# Finding a crystal with a set maximum zone-centre phonon frequency without LO shift among crystals of three elements

Using PET-OMat-S in UPET, I calculate the maximum zone-centre phonon frequency without LO shift of one candidate at a time, looking among 10 crystals of three elements for a value of 285.29 cm⁻¹ within 20.00 cm⁻¹. For each candidate, the volume per atom is already known from earlier calculations:

```
candidate          volume per atom (Å³)
TaSbS8 (P422)                     21.70
ErScC4 (Pmmm)                      9.93
NiAuSn2 (P3m1)                    20.24
In2Pd9Sn (P-3m1)                  16.46
MnAlFe2 (Heusler)                 11.47
HfMoN (P3m1)                      13.78
CuInS2 (P-4m2)                    21.73
Hf3VO8 (P-4m2)                    10.88
Ta2AlIr (Pmmm)                    16.29
Al6AsP5 (Pmm2)                    21.30
```

Among crystals of three elements, a larger volume per atom has mostly gone with a lower maximum zone-centre phonon frequency without LO shift in earlier results. This guides which candidate I try next.

The first candidate is Al6AsP5, and its maximum zone-centre phonon frequency without LO shift comes out as 451.64 cm⁻¹. The result is above the target. Next is CuInS2, whose volume per atom is larger at 21.73 Å³. It gives 288.99 cm⁻¹. CuInS2 meets the target with 288.99 cm⁻¹, after two runs.